Which of 10 crystals that contain aluminium has a shear modulus of 64 GPa, within 4 GPa? The shear modulus is calculated with PET-OMat-S in UPET, one candidate at a time. Known values of the volume per atom, from earlier calculations:

<table>
<tr><th>candidate</th><th>structure</th><th>volume per atom (Å³)</th></tr>
<tr><td>NbAlCoNi</td><td>Pmmm</td><td>13.387</td></tr>
<tr><td>Al4Te3S</td><td>Pm-3m</td><td>23.646</td></tr>
<tr><td>AlB3As2P2</td><td>Cm</td><td>14.943</td></tr>
<tr><td>AlFeNiIr</td><td>Pmmm</td><td>12.774</td></tr>
<tr><td>Al4InN5</td><td>R-3m</td><td>9.298</td></tr>
<tr><td>ScAlInN3</td><td>C2/c</td><td>11.071</td></tr>
<tr><td>Al3In3SbAs2P3</td><td>P31m</td><td>25.886</td></tr>
<tr><td>Al5Cu5Ru2</td><td>R3</td><td>13.540</td></tr>
<tr><td>Sc2Al2GaInN6</td><td>Cm</td><td>12.949</td></tr>
<tr><td>Al5Cu4Pt</td><td>C2/m</td><td>14.423</td></tr>
</table>

Among crystals that contain aluminium, a larger volume per atom has mostly gone with a lower shear modulus in earlier results. The choice follows this trend.

The first candidate is Al5Cu5Ru2, with a shear modulus of 43 GPa.

The result falls short of the target, so a crystal with a smaller volume per atom follows. ScAlInN3, with 11.071 Å³, gives 119 GPa.

A straight line through the last two results puts the target at a volume per atom of about 12.858 Å³. AlFeNiIr comes nearest among those left, at 12.774 Å³, and gives 77 GPa.

Linear estimate: a volume per atom of about 13.301 Å³. Nearest remaining candidate: NbAlCoNi, at 13.387 Å³. Result: 54 GPa.

The last result is too low. A smaller volume per atom points to Sc2Al2GaInN6 (12.949 Å³), which gives 68 GPa.

This is the crystal that was looked for, so the search ends.